Biaxial strain in the (0001) plane as a control parameter for the density of W2C (CdI2 type)

The density of W2C (CdI2 type) was calculated with GPAW 26.7.0 at the PBEsol level for several values of the biaxial strain in the (0001) plane, until a value of 16.76 g/cm³ was reached within 0.03 g/cm³. Runs can be performed only at the settings -1.6, -0.8, 0, +0.8 and +1.6 %, and no intermediate values are accessible.

The first calculation, performed at 0 %, yielded 17.04 g/cm³.

The value obtained so far was too high. Since stretching a crystal usually lowers its density, the search moved to +0.8 %, which gave 16.90 g/cm³.

A linear estimate based on the last two results places the target near +1.60 %. The closest available setting is +1.6 %, at which 16.76 g/cm³ was obtained.

The target of 16.76 g/cm³ is thus met within the tolerance, and the search was concluded after three runs.